### Finding a crystal with a set surface energy among films that contain niobium

One of 13 films that contain niobium is wanted whose surface energy is 2.570 J/m² within 0.070 J/m². The surface energy comes from PBEsol runs in VASP, one crystal per run. The candidates and their mean nearest-neighbour distances, as obtained in earlier calculations:

| candidate | crystal structure | film | mean nearest-neighbour distance (Å) |
|---|---|---|---|
| NbSi2B(11-20) | R3m | 7.8 Å | 2.210 |
| YNbO4(001) | P2/c | 7.9 Å | 1.933 |
| NbGe2(0001) | P6_222 | 6.8 Å | 2.669 |
| NbVN2(11-20) | P3m1 | 6.1 Å | 1.885 |
| NbAlCoRu(110) | P4mm | 6.5 Å | 2.514 |
| Ta2NbC3(001) | Cmcm | 6.7 Å | 2.148 |
| NbPt2(001) | Immm | 12.7 Å | 2.771 |
| TiNbRu2(110) | P4/mmm | 8.6 Å | 2.603 |
| NbSiC2(11-20) | P6_3mc | 6.4 Å | 1.878 |
| NbW4(110) | I4/mmm | 4.5 Å | 2.581 |
| Nb2Cr2CN(110) | P4mm | 8.6 Å | 2.015 |
| Nb2Mo3(100) | C2/m | 6.5 Å | 2.606 |
| NbAlO4(010) | P2_12_12 | 7.4 Å | 1.863 |

Earlier results for films that contain niobium show that those with a larger mean nearest-neighbour distance mostly have a higher surface energy. This guides the choice of candidates.

The calculation for YNbO4(001), the first candidate, yields 0.995 J/m².

The value falls short of the target, so the next candidate has a larger mean nearest-neighbour distance. NbPt2(001), at 2.771 Å, gives 2.591 J/m².

It meets the target 2.570 J/m², and the search ends with this crystal.